Finding a crystal with a given effective hole mass among single layers that contain sulfur

The task is to find which of 10 single layers that contain sulfur has an effective hole mass of 0.240 mₑ, within 0.040 mₑ. For this, the effective hole mass of one candidate after another is calculated with PBE, using VASP. From earlier calculations, the band gap is already available for every candidate. These values are shown below.

| candidate | band gap (eV) |
|---|---|
| La2Bi2SeS3O2 | 0.75 |
| Bi4TeS5 | 1.04 |
| W3TeS5 | 1.66 |
| ZrHf2TiS8 | 0.70 |
| Zr2TiSe2S4 | 0.42 |
| WMoTe2SeS | 1.23 |
| Ge6SnPbSe5S3 | 1.03 |
| ZrHfTiSnS8 | 0.76 |
| ZrHfTiS6 | 0.77 |
| InGeBiS4 | 0.30 |

From earlier results it is known that, for single layers that contain sulfur, the effective hole mass is mostly larger when the band gap is larger. This rule, which is limited to single layers that contain sulfur, is followed here.

A value of 0.156 mₑ is obtained for La2Bi2SeS3O2, the first candidate. The result lies below the target. For this reason ZrHfTiS6 is taken next, as its band gap is larger (0.77 eV). A value of 0.225 mₑ is obtained. The crystal that was sought has thus been found.